The task is to find, among 14 crystals that contain aluminium, a crystal with a formation energy of −2.88 eV/atom, within 0.05 eV/atom. We calculate the formation energy for one candidate after another, with PBE in VASP 6.6.1.

Earlier calculations provide the mean nearest-neighbour distance of every candidate, which we collect here.

```
candidate   structure  mean nearest-neighbour distance (Å)
Sc2AlGaN4          Cm                                2.122
BaAl2B2O7         R32                                1.573
GaAlSb2          P3m1                                2.691
NbAl5          P6_322                                2.808
Al2GaP3         I-4m2                                2.382
MnAlFeSb         P2_1                                2.516
Al3BiSbP         P3m1                                2.552
AlIn3SbAs3       Pmm2                                2.608
Al3InSb2P2       Pmm2                                2.518
Al3Rh2Ir        P-3m1                                2.601
RbLaAl2Ge2       Pmm2                                2.797
Al2GaP2N         Imm2                                2.086
Al5GaN6            Cm                                1.905
AlInBiAs         P3m1                                2.681
```

The choice is guided by what earlier results show for crystals that contain aluminium. Within this group, a larger mean nearest-neighbour distance mostly comes with a higher formation energy.

For RbLaAl2Ge2, the first crystal we calculate, the formation energy is −0.27 eV/atom. That lies above the target, so we look for a smaller mean nearest-neighbour distance. The choice is BaAl2B2O7, whose mean nearest-neighbour distance is 1.573 Å, and the result is −2.87 eV/atom. Since this falls within the tolerance, this crystal is the answer, found after two runs.